The task is to pick, from 10 films with (110) faces, a crystal whose ionisation energy is 5.3 eV, give or take 0.1 eV. Each candidate is calculated in turn with HSEsol, using VASP 6.6.1. These calculations did not relax the structures themselves. The structures had already been relaxed with PBE. Earlier calculations give us the band gap of every candidate. These values are collected in the following table.

```
candidate     crystal structure             film  band gap (eV)
LiAgF2(110)              Pmn2_1            8.5 Å           3.20
GaCuSe2(110)              I-42d           10.0 Å           1.87
TiPtSi(110)        half-Heusler           10.4 Å           0.54
AlP(110)            zinc blende            7.8 Å           2.11
KI(110)               CsCl type           15.4 Å           3.93
Ge5Sn(110)                 C2/m  7.9 Å, H-capped           1.93
Li3Sb(110)                Fm-3m           13.9 Å           1.63
SnS(110)                   Pnma            3.8 Å           1.55
InAs(110)           zinc blende            6.6 Å           1.08
AlCuS2(110)               I-42d            7.6 Å           2.92
```

Let us use what is already known about films with (110) faces. For these crystals, earlier results show that a larger band gap mostly comes with a higher ionisation energy, and this helps us decide which candidate to try.

The first candidate is TiPtSi(110). Its ionisation energy comes out as 4.5 eV. Too low. So the next pick has a larger band gap. SnS(110), with 1.55 eV, gives 5.7 eV. The last two results define a straight line, and that line meets the target at a band gap of about 1.21 eV. Of the remaining candidates, InAs(110), with 1.08 eV, is the best match. It gives 5.4 eV. This matches the target of 5.3 eV, so this crystal is the one we were looking for. The search took three runs.